We calculate the maximum zone-centre phonon frequency without LO shift of 12 crystals of three elements with PET-OMAD-S in UPET, one candidate at a time, until one comes within 60.00 cm⁻¹ of 336.13 cm⁻¹. Each candidate's mean nearest-neighbour distance is known from previous calculations and is listed below.

| candidate | mean nearest-neighbour distance (Å) |
|---|---|
| CrIn6O12 (R-3) | 1.9813 |
| HfMo2Si6 (C222) | 2.5413 |
| GeSeS (I2_12_12_1) | 2.2840 |
| Ba2RuH6 (Fm-3m) | 1.9668 |
| YRh3B (Pm-3m) | 2.2447 |
| Cs2PdC2 (P-3m1) | 2.2094 |
| Rb3Ag3Bi2 (P-6m2) | 3.1209 |
| Pt2RhTe6 (C2/m) | 2.6646 |
| ZnNiAu2 (P4/mmm) | 2.7050 |
| K10BrN3 (P-6m2) | 2.8684 |
| WSiAs (P4/nmm) | 2.5585 |
| TiAlCu (I4mm) | 2.5887 |

In earlier results for crystals of three elements, the maximum zone-centre phonon frequency without LO shift was mostly lower where the mean nearest-neighbour distance was larger. We use that to pick the next candidate. First up is Pt2RhTe6. The calculation gives a maximum zone-centre phonon frequency without LO shift of 208.42 cm⁻¹. Too low, so we pick a candidate with a smaller mean nearest-neighbour distance. TiAlCu has 2.5887 Å and gives 301.28 cm⁻¹. Since the value is within the tolerance, this is the crystal the search was meant to find.